Finding a suitable density of states near the Fermi level among crystals that contain rhodium

One by one, 12 crystals that contain rhodium are calculated with optB88-vdW in SIESTA, with the goal of finding a density of states near the Fermi level of 1.879 states/eV per atom within 0.040 states/eV per atom.

We start from the mean atomic mass of the candidates, which is known and listed here.

```
candidate           mean atomic mass (u)
RhRu (R-3m)                          102
PtRh (P4/mmm)                        149
Al2RhIr (Heusler)                     87
YRh2ReSi2 (Cmmm)                      90
Rh2B (Pnnm)                           72
Al3Rh (Cu3Au type)                    46
AlFePtRh (Pmmm)                       95
AlNiRhIr (R3m)                        95
Rh3Pb2S2 (R-3m)                      112
RhO2 (rutile)                         45
VRh3 (P6_3/mmc)                       90
RhRu2 (C2/c)                         102
```

The choice of candidates is guided by earlier results for crystals that contain rhodium, in which a higher mean atomic mass usually came with a higher density of states near the Fermi level.

The first candidate is Al3Rh, and its density of states near the Fermi level comes out as 0.346 states/eV per atom. That falls short of the target, which points to a higher mean atomic mass. The next candidate is PtRh (149 u), and it yields 1.882 states/eV per atom. This crystal is therefore the one being looked for, and the search stops.